# Tuning the volume per atom of CePtSi2 (Cmcm) by biaxial strain in the (100) plane

Target: a volume per atom of 18.663 Å³ (within 0.005 Å³) for CePtSi2 (Cmcm). The biaxial strain in the (100) plane is varied and each setting is calculated with CHGNet 0.3.0 in the chgnet package. Calculations are available only at -1, -0.5, 0, +0.5 and +1 %.

The first run, at 0 %, gives 18.714 Å³.

The value so far is too high. Since stretching a crystal usually gives it more volume, the next run uses −0.5 %, which gives 18.688 Å³.

The last two results, joined by a straight line, point to about −0.98 %. At −1 %, the nearest setting, the result is 18.665 Å³.

With 18.665 Å³ at −1 %, the result is within tolerance, and the search ends after three runs.